The question was which of 9 crystals that contain sulfur had a density of 5.654 g/cm³, within 0.100 g/cm³. The density was calculated for one candidate at a time with r2SCAN+D3(BJ) in the unnamed plane-wave code. Each candidate's mean atomic mass had been known before the search and is given here.

| candidate | structure | mean atomic mass (u) |
|---|---|---|
| ReW2MoS8 | P3m1 | 75.53 |
| AlAgS2 | P3m1 | 49.74 |
| AsS2 | C2/m | 46.35 |
| CS2 | Pnma | 25.38 |
| ZrHf2Te2S4 | C2/m | 92.40 |
| Sn3Se5S | Cm | 87.01 |
| PtSnSe2S2 | Pm | 89.31 |
| Al4TeSeS2 | P3m1 | 47.33 |
| HfS3 | P2_1/m | 68.67 |

Among crystals that contain sulfur, a higher mean atomic mass had mostly gone with a higher density in earlier results. The choice was guided by this.

AsS2 was calculated first. Its density was 3.590 g/cm³. The result was too low, so a crystal with a higher mean atomic mass was taken next: ReW2MoS8, whose mean atomic mass is 75.53 u. It gave 7.009 g/cm³. A linear estimate from the last two results placed the target near a mean atomic mass of 63.97 u. The closest candidate left was HfS3, with 68.67 u, which gave 5.594 g/cm³. This was the crystal sought, and the search ended after three runs.